Adjusting the pressure of InAs (zinc blende) by biaxial strain in the plane normal to [111]

The biaxial strain in the plane normal to [111] is varied until the pressure of InAs (zinc blende) equals −0.6 GPa to within 0.1 GPa. Each run is a calculation with LDA in the unnamed plane-wave code. Runs can be carried out at -2.5, -2.08, -1.67, -1.25, -0.83, -0.42, +0.42, +0.83, +1.25, +1.67, +2.08 and +2.5 % only.

The first run, at −1.25 %, gives 1.1 GPa. With the value too high, the relation that stretching a crystal lowers the pressure in it determines the side on which to continue. The run at −0.42 % returns 0.3 GPa. A linear estimate based on the last two results places the target near +0.51 %. The run is made at the closest available setting, +0.42 %, and yields −0.3 GPa. A straight line through the last two runs reaches the target at about +0.84 %. The nearest available setting is +0.83 %, which gives −0.7 GPa. The deviation from −0.6 GPa is within the tolerance. The search is therefore complete after four runs.

The runs described above are listed below in the order in which they were performed.

\begin{tabular}{lr}
\hline
strain (\%) & pressure (GPa) \\
\hline
-1.25 & 1.1 \\
-0.42 & 0.3 \\
0.42 & -0.3 \\
0.83 & -0.7 \\
\hline
\end{tabular}